Search over 14 crystals of three elements for a Fermi velocity of 9.33 ×10⁵ m/s, within 0.20 ×10⁵ m/s. Method: HSE06. Program: VASP. One candidate per run. The calculations use structures relaxed beforehand with r2SCAN.

For every candidate, the mean atomic mass is already known. It is listed below.

| candidate | mean atomic mass (u) |
|---|---|
| TiAlN2 (R-3m) | 25.72 |
| AlGaRu2 (Heusler) | 74.71 |
| VGaS2 (R-3m) | 46.20 |
| ZnPdO2 (R-3m) | 50.95 |
| CuPd2Sn (Heusler) | 98.77 |
| VGaSe2 (R-3m) | 69.65 |
| Si2GeB (C2/m) | 34.90 |
| NiIrSi2 (Pmm2) | 76.77 |
| TaNbN2 (P-3m1) | 75.47 |
| CuPd2Ge (Heusler) | 87.25 |
| AlGaNi2 (Heusler) | 53.52 |
| TiVB2 (Amm2) | 30.11 |
| Pt2TeSe (P4/mmm) | 149.18 |
| InNiBi (half-Heusler) | 127.50 |

Earlier results for crystals of three elements show that a higher mean atomic mass mostly goes with a higher Fermi velocity. This guides the choice.

CuPd2Sn is calculated first. It gives 11.88 ×10⁵ m/s. Above the target. A lower mean atomic mass is needed, so VGaSe2 comes next, with 69.65 u. Its result is 7.33 ×10⁵ m/s. A linear estimate from the last two results gives a mean atomic mass of about 82.45 u. The nearest candidate left is CuPd2Ge (87.25 u). Result: 10.39 ×10⁵ m/s. A straight line through the last two results puts the target at a mean atomic mass of about 81.15 u. Of the candidates left, NiIrSi2 comes nearest, with 76.77 u. It gives 8.00 ×10⁵ m/s. The search ended without a match after four runs. The results so far and the search rule place the wanted mean atomic mass between 76.77 u and 87.25 u. None of the untried candidates falls in that range. The closest result was that of CuPd2Ge, with 10.39 ×10⁵ m/s.